The question is which of 10 crystals of space group Cm that contain nitrogen has a formation energy of -0.258 eV/atom, within 0.040 eV/atom. The formation energy is calculated for one candidate at a time with PET-OMAD-S in UPET.

Earlier calculations already give the volume per atom for every candidate. These values are collected in the following table.

| candidate | volume per atom (Å³) |
|---|---|
| Ga2PN | 15.4 |
| AlGa6As5N2 | 18.8 |
| AlB5Sb2N4 | 13.6 |
| Nb4C4N | 11.7 |
| MgSiGeSnN4 | 12.6 |
| HfGeSn2N4 | 15.2 |
| Al2Ga3InN6 | 11.7 |
| In2AsN | 20.9 |
| Sc4InBN6 | 11.2 |
| Zr3Hf3SiC2N3 | 13.1 |

Among crystals of space group Cm that contain nitrogen, the volume per atom and the formation energy have mostly risen together in earlier results: where the volume per atom is larger, the formation energy is usually higher. The search uses this as a guide. First candidate: Al2Ga3InN6, with a formation energy of -0.772 eV/atom. That is too low, so the next candidate should have a larger volume per atom: Ga2PN, with 15.4 Å³. It gives -0.284 eV/atom. This is the crystal that was looked for, so the search ends here.